### How to set the biaxial strain in the (100) plane so that Y2Al2SiGe (C2/m) reaches a chosen volume per atom

We want the biaxial strain in the (100) plane at which Y2Al2SiGe (C2/m) has a volume per atom of 19.973 Å³, give or take 0.070 Å³. The runs below use PET-OMAD-S in UPET 0.3.1. For this one, runs can be done at -1.5, 0, +1.5 and +3 % and nowhere in between.

The first run, at 0 %, gives 19.458 Å³. The value so far is too low. Since stretching a crystal usually gives it more volume, the next setting to try is +1.5 %, and that gives 19.958 Å³. That meets the target within the tolerance, and the search ends here.